We look for the strain along [001] under uniaxial stress at which Ti4Si7Ge (C2) has a density of 4.40 g/cm³, within 0.01 g/cm³, using PET-OMat-S calculations in UPET 0.3.1. Calculations are available only at the following settings: 0, +1, +2 and +3 %.

A first calculation at +3 % yields 4.33 g/cm³.

The value so far is too low. Since stretching a crystal usually lowers its density, the next run moves to +1 %, which gives 4.40 g/cm³. Here the result meets the tolerance, and the search ends.